The aim is to find the biaxial strain in the (001) plane at which W2MoSi5Ge (Cm) has a density of 8.74 g/cm³, within 0.02 g/cm³. The runs were made with PET-OMAD-S in UPET. Only the settings 0, +1, +2 and +3 % are available for runs.

Starting at 0 %, the calculation gives 9.18 g/cm³. Here the value is too high, and stretching a crystal usually lowers its density. This points to +2 % as the next setting, which yields 8.89 g/cm³. The last two results, joined by a straight line, reach the target at about +3.0 %. A run at +3 %, the nearest setting, gives 8.75 g/cm³. This meets the target of 8.74 g/cm³ within the tolerance, and no further runs are needed.